**Sheets that contain tellurium: search for a crystal with the required interlayer binding energy**

This record covers a search among 8 sheets that contain tellurium for an interlayer binding energy of 0.425 J/m² within 0.005 J/m². The interlayer binding energy of each candidate was calculated individually, using rVV10 in the unnamed plane-wave code. The table below records the layer spacing of each candidate, as obtained in earlier calculations.

\begin{tabular}{lrr}
\hline
candidate & form & layer spacing (Å) \\
\hline
WTeSe & parallel, Se over a hollow & 6.9020 \\
GaGeSbTe4 & parallel, Te over Te & 14.7593 \\
SnBiSbTe4 & parallel, Te over Bi & 14.4493 \\
SnSb2Te4 & parallel, Te over Te & 15.1228 \\
As2Te2S & parallel, Te over Te & 10.4150 \\
GeBi2Te3Se & parallel, Se over Bi & 14.4200 \\
GePbTeSe2 & parallel, Se over Te & 9.9901 \\
BiSbTeSe2 & parallel, Se over Te & 9.8309 \\
\hline
\end{tabular}

Among sheets that contain tellurium, earlier data showed layer spacing and interlayer binding energy mostly moving in opposite directions: a larger layer spacing usually meant a lower interlayer binding energy. Candidates were picked accordingly.

The search started with GaGeSbTe4, which gave 0.336 J/m². The value was below the target. As2Te2S followed, with a smaller layer spacing of 10.4150 Å, and yielded 0.295 J/m². The result for As2Te2S moved away from the target, contrary to the rule of thumb, so the layer spacing was not all that counted. The search continued. With the result too low, the search moved to a smaller layer spacing: WTeSe (6.9020 Å), which gave 0.431 J/m². The value was above the target. BiSbTeSe2 followed, with a larger layer spacing of 9.8309 Å, and yielded 0.422 J/m². The result met the target of 0.425 J/m² within the tolerance, so this was the crystal being sought.